Among 10 crystals of space group R3m that contain phosphorus, we look for an effective hole mass of 0.14 mₑ, within 0.01 mₑ, and run PBE in VASP 6.6.1 on one candidate at a time.

The table below lists the minimum direct gap of every candidate from earlier calculations.

| candidate | minimum direct gap (eV) |
|---|---|
| Al3B2As3P2 | 0.6 |
| Al4InAs2P3 | 1.7 |
| Al6GaAs6P | 1.3 |
| LaCuPCl | 2.0 |
| Al5AsP4 | 2.3 |
| Al3In4P7 | 1.2 |
| Al2Ga5As5P2 | 0.7 |
| Ga3In2P5 | 0.7 |
| B4SbAsP2 | 1.6 |
| Al2GaIn4P7 | 0.7 |

The search draws on earlier results for crystals of space group R3m that contain phosphorus, in which the effective hole mass is mostly larger where the minimum direct gap is larger.

The search starts with Al4InAs2P3 and yields 0.30 mₑ. Since the value lies above the target, we choose a smaller minimum direct gap and calculate B4SbAsP2 (1.6 eV), which gives 0.30 mₑ. Too high. The next candidate, Al6GaAs6P, has a smaller minimum direct gap (1.3 eV) and yields 0.22 mₑ. A linear estimate from the last two results suggests a minimum direct gap of about 1.0 eV. Among those left, Al3In4P7 is nearest, at 1.2 eV. Its result is 0.23 mₑ. Al3In4P7 breaks the rule of thumb, since its result moves away from the target. Other factors besides the minimum direct gap matter, so the search continues. Since the value lies above the target, we choose a smaller minimum direct gap and calculate Al2Ga5As5P2 (0.7 eV), which gives 0.14 mₑ. This crystal meets 0.14 mₑ, and the search concludes.